This search determined the strain along [111] under uniaxial stress at which the band gap of CdTe (zinc blende) equalled 0.583 eV within 0.004 eV, using PBEsol in VASP. The available settings were limited to -3, -2, -1 and 0 %, and no runs were made at other values.

The run at 0 % came first and gave 0.645 eV. At the outermost setting, the first run had returned a value above the target. The search continued on the one remaining side with -1 %, which gave 0.613 eV. A straight line through the last two runs reached the target at about -1.9 %. The nearest available setting, -2 %, gave 0.584 eV. With this value inside the tolerance, the search was complete after three runs.